At what pressure does the change in volume per atom of W3Si5Ge (Fmm2) reach -2.7 %, to within 0.3 %? This question is addressed here by calculations with r2SCAN in VASP 6.6.1. The set of settings at which calculations were possible is limited to 4, 8, 12 and 16 GPa.

Calculated at 4 GPa, the value is -1.7 %. A value that is too high at an extreme setting leaves only one direction open. Accordingly, 8 GPa was examined next, and it gave -3.3 %. No available setting meets the target. The target of -2.7 % lies between the results for the neighbouring settings 4 GPa and 8 GPa, yet neither result falls within the tolerance. The closer of the two is 8 GPa, with -3.3 %. Linear interpolation between them reaches the target at approximately 6.5 GPa.